The aim here is to find, among 15 crystals of space group Cm, one with a band gap of 4.96 eV to within 0.10 eV. Each candidate is calculated in turn using mBJ in VASP. All calculations start from structures that had already been relaxed with PBEsol.

Below we list the mean atomic mass, which is already available for all candidates.

```
candidate     mean atomic mass (u)
Sc2GaIn3N6                   49.01
CsK3S6                       44.26
ZrTi3O8                      30.23
Y3Al2GaIn2N8                 45.76
Mg3Zn5O8                     32.99
ZrSiGeN4                     35.42
Sc2AlGaN4                    30.33
Mg2ZnCdO4                    36.30
Sc3AlO6                      25.78
Si7Pb                        50.47
Al5AsP4                      33.37
In2Cd3SnO8                   58.11
MnCdTe2                     105.64
YScN2                        40.47
Sc2Sb2Te5Se                 105.04
```

Earlier results for crystals of space group Cm show that those with a higher mean atomic mass mostly have a smaller band gap, which helps guide the choice here.

The search opens with Sc2AlGaN4, and its band gap is 2.00 eV. Since the result is below the target, the next candidate should have a lower mean atomic mass. We pick Sc3AlO6 (25.78 u), which gives 4.95 eV. That makes it the crystal the search was after, and it ends after two runs.